The question is which of these 8 crystals of space group Cmm2 that contain tungsten has a shear modulus of 92 GPa, within 1 GPa. The shear modulus is calculated with EAM in LAMMPS 22 Jul 2025, one candidate at a time.

The mean nearest-neighbour distance of each candidate is already known from earlier calculations:

| candidate | mean nearest-neighbour distance (Å) |
|---|---|
| TaW2Mo3 | 2.73 |
| TaWMo2 | 2.74 |
| TiTaW2 | 2.75 |
| Ta2W3Mo | 2.75 |
| TaW2Mo | 2.74 |
| W3Mo5 | 2.73 |
| Ta5W3 | 2.78 |
| TaAgW2 | 2.75 |

Among crystals of space group Cmm2 that contain tungsten, a larger mean nearest-neighbour distance has mostly gone with a lower shear modulus in earlier results, so the next candidate is chosen accordingly. First up is TaW2Mo3. Its shear modulus comes out at 122 GPa. That is too high, so the next pick has a larger mean nearest-neighbour distance: Ta2W3Mo, with 2.75 Å. It gives 113 GPa. Too high. The next candidate is Ta5W3, whose mean nearest-neighbour distance is larger at 2.78 Å, and it gives 92 GPa. This is close enough to 92 GPa, and the search ends here after three runs.